The aim is to find the pressure at which the band gap of SrSnS3 (R3m) reaches 0.31 eV, to within 0.01 eV. The band gap is calculated with rev-vdW-DF2 in CP2K 2026.2. Calculations are available only at the following settings: 0, 1.5, 3, 4.5 and 6 GPa.

The first run, at 0 GPa, gives 0.22 eV. With the first value too low at an end of the available range, all remaining settings lie on one side of it. Next comes 3 GPa, at which the result is 0.26 eV. Drawing a straight line through the last two results gives about 6.7 GPa for the target. The run is made at 6 GPa, the nearest available setting, and yields 0.31 eV. As this falls within the tolerance, the search is complete.

Below, the runs set out above are listed in full, in the order in which they were made.

```
pressure (GPa)  band gap (eV)
0                        0.22
3                        0.26
6                        0.31
```